# Screening films that contain magnesium for a target band gap

Sought is the one among 14 films that contain magnesium whose band gap equals 3.705 eV within 0.100 eV. Each candidate is calculated in turn with PBEsol using VASP.

For each candidate, earlier calculations provide the mean nearest-neighbour distance:

```json
[
  {"candidate": "EuMg2Bi2(0001)", "crystal structure": "P-3m1", "film": "7.6 Å", "mean nearest-neighbour distance (Å)": 2.93},
  {"candidate": "MgAg9Pb2(111)", "crystal structure": "–", "film": "7 Å, Pb at the surface", "mean nearest-neighbour distance (Å)": 2.87},
  {"candidate": "MgTe(10-10)", "crystal structure": "P6_3mc", "film": "3.9 Å", "mean nearest-neighbour distance (Å)": 2.71},
  {"candidate": "MgZn3Se2S2(11-20)", "crystal structure": "P3m1", "film": "5.9 Å", "mean nearest-neighbour distance (Å)": 2.34},
  {"candidate": "Mg2SiO4(010)", "crystal structure": "Pbam", "film": "13.2 Å", "mean nearest-neighbour distance (Å)": 1.85},
  {"candidate": "MgZn2HgS4(11-20)", "crystal structure": "P3m1", "film": "7.8 Å", "mean nearest-neighbour distance (Å)": 2.33},
  {"candidate": "Mg3NiC4(010)", "crystal structure": "Immm", "film": "6.5 Å", "mean nearest-neighbour distance (Å)": 1.76},
  {"candidate": "Mg2Ag(001)", "crystal structure": "I4/mmm", "film": "5.0 Å", "mean nearest-neighbour distance (Å)": 2.82},
  {"candidate": "Mg4ZnO5(010)", "crystal structure": "Immm", "film": "6.3 Å", "mean nearest-neighbour distance (Å)": 2.10},
  {"candidate": "Mg6Te5Se(10-10)", "crystal structure": "P-3m1", "film": "7.1 Å", "mean nearest-neighbour distance (Å)": 2.66},
  {"candidate": "MgAl4(010)", "crystal structure": "P-1", "film": "9.4 Å", "mean nearest-neighbour distance (Å)": 2.75},
  {"candidate": "MgTiO3(0001)", "crystal structure": "R-3", "film": "13.9 Å", "mean nearest-neighbour distance (Å)": 1.89},
  {"candidate": "MgCdSe2(11-20)", "crystal structure": "P3m1", "film": "4.3 Å", "mean nearest-neighbour distance (Å)": 2.53},
  {"candidate": "Mg2SeS(110)", "crystal structure": "P4/mmm", "film": "10.6 Å", "mean nearest-neighbour distance (Å)": 2.59}
]
```

Guiding the choice is a trend seen in earlier results for films that contain magnesium: a larger mean nearest-neighbour distance mostly goes with a smaller band gap. Starting with MgCdSe2(11-20), the calculation gives 2.540 eV. With the value below the target, Mg4ZnO5(010) is tried next for its smaller mean nearest-neighbour distance of 2.10 Å. The result is 2.681 eV. For Mg2SiO4(010), chosen for its smaller mean nearest-neighbour distance of 1.85 Å after a result that was too low, the calculation gives 3.670 eV. With this crystal found, the search is complete after three runs.